Calculations with PBEsol in GPAW 26.7.0 are used to determine the biaxial strain in the (001) plane at which Nb (bcc) has an in-plane stress of -4.061 GPa, to within 0.400 GPa. It should be kept in mind that the calculations were restricted to -1.5, -0.75, +0.75 and +1.5 %.

The search opens with a run at -0.75 %, which gives -1.767 GPa. The current value is too high, and the physics offers a clear guide here: more stretching needs more tensile stress. Following this, the search turns to -1.5 %, where the value is -3.830 GPa. The value falls within the tolerance, and the search stops here, having used two runs.